The task is to find, among 14 crystals of four elements, a crystal with a minimum direct gap of 1.03 eV. The tolerance is 0.10 eV. The calculations use r2SCAN+rVV10 in the unnamed plane-wave code, one candidate at a time. For each candidate, earlier calculations provide the mean nearest-neighbour distance. The table collects these values.

| candidate | structure | mean nearest-neighbour distance (Å) |
|---|---|---|
| ZrHf2Pb3O9 | Pmm2 | 2.13 |
| TaAlPb2O6 | Amm2 | 2.06 |
| ScPbPI2 | P-6m2 | 2.94 |
| Ga2GeSb2Se7 | P3m1 | 2.68 |
| ZrSnPb2O6 | Fm-3m | 2.21 |
| Ta2PdP3F3 | Cm | 2.20 |
| ZrTiCo2Sb2 | P-4m2 | 2.57 |
| GaAsP2Te6 | R3 | 2.54 |
| SnBiSbTe4 | C2/m | 3.07 |
| Zn2SiSnP4 | I-4 | 2.32 |
| Mg2ZrTiO6 | I4/m | 2.01 |
| Ge4TeSeS2 | Pm | 2.47 |
| Y2TlCuS4 | Cmcm | 2.57 |
| In2Bi2Te3S3 | Pm | 2.75 |

Earlier results for crystals of four elements help here. In them, mean nearest-neighbour distance and minimum direct gap mostly move in opposite directions. The choice of candidate follows from this. The search begins with TaAlPb2O6, which gives 1.89 eV. The value lies above the target. So the next candidate should have a larger mean nearest-neighbour distance. We take Zn2SiSnP4, whose mean nearest-neighbour distance is 2.32 Å. The result is 1.71 eV. Since the result is too high, the next candidate has a larger mean nearest-neighbour distance. It is GaAsP2Te6, whose mean nearest-neighbour distance is 2.54 Å. The calculation gives 0.52 eV. A straight line through the last two results puts the target at a mean nearest-neighbour distance of about 2.45 Å. Among the remaining candidates, Ge4TeSeS2 comes nearest, at 2.47 Å. It gives 1.04 eV. This is within the tolerance of the target. This crystal is the one we were looking for.